Among 13 films that contain chromium, one with a net spin moment per atom of 0.36 μB (tolerance 0.05 μB) is sought. Candidates are calculated one by one using PBEsol in the unnamed plane-wave code.

Table of mean nearest-neighbour distances for all candidates, taken from earlier calculations:

| candidate | crystal structure | film | mean nearest-neighbour distance (Å) |
|---|---|---|---|
| CsCrS2(11-20) | R-3m | 7.3 Å | 2.569 |
| Cr3Te4(110) | C2/m | 11.2 Å | 2.651 |
| CrCo2Pd3O6(010) | C2/m | 4.3 Å | 1.880 |
| NaCr2Ag3O4(10-10) | – | 10 Å, Na at the surface | 2.033 |
| LuCrO3(100) | Pnma | 11.0 Å | 1.972 |
| Mn2CrFePd2Si2(110) | – | 8 Å, Cr at the surface | 2.471 |
| Ti2CrN3(001) | Immm | 13.1 Å | 2.029 |
| Ti3CrN4(010) | C2/m | 5.9 Å | 1.966 |
| Ti3V10Cr2C10(11-20) | – | 7 Å, Cr at the surface | 1.956 |
| ZrTi3CrN5(110) | I4mm | 6.4 Å | 2.038 |
| TiCrO4(100) | Pmn2_1 | 8.7 Å | 1.784 |
| V13Cr3Pt2(101) | – | 11 Å, Cr at the surface | 2.431 |
| CrB2(10-11) | P6/mmm | 7.7 Å | 1.834 |

In earlier results for films that contain chromium, mean nearest-neighbour distances and net spin moments per atom mostly moved in the same direction: a larger mean nearest-neighbour distance, a larger net spin moment per atom. This trend guides the selection here.

1. The search begins with NaCr2Ag3O4(10-10), for which the result is 0.55 μB.
2. Too high. Moving to a smaller mean nearest-neighbour distance, CrCo2Pd3O6(010) (1.880 Å) is calculated and yields 0.51 μB.
3. The value exceeds the target. Next is TiCrO4(100), which has a smaller mean nearest-neighbour distance (1.784 Å). Result: 0.33 μB.

The value agrees with 0.36 μB within tolerance, which identifies this crystal as the one being searched for.